Target for this search: a lattice parameter a of 5.08 Å for K4Cd2CS2 (P4/mmm), within 0.01 Å, set by choosing the pressure. The runs are done with revPBE in the unnamed code. For now, the runs are limited to the settings 0, 0.5, 1, 1.5 and 2 GPa.

At 0 GPa, the first result is 5.10 Å.

So far the result is too high. It is known that pressure usually shortens the lattice parameters. Following this, the search moves to 0.5 GPa and obtains 5.05 Å. The search ends without a setting that meets the tolerance. Results for the neighbouring settings 0 GPa and 0.5 GPa bracket 5.08 Å, yet both miss it. Closest is 0 GPa, with 5.10 Å, and linear interpolation places the target near 0.20 GPa.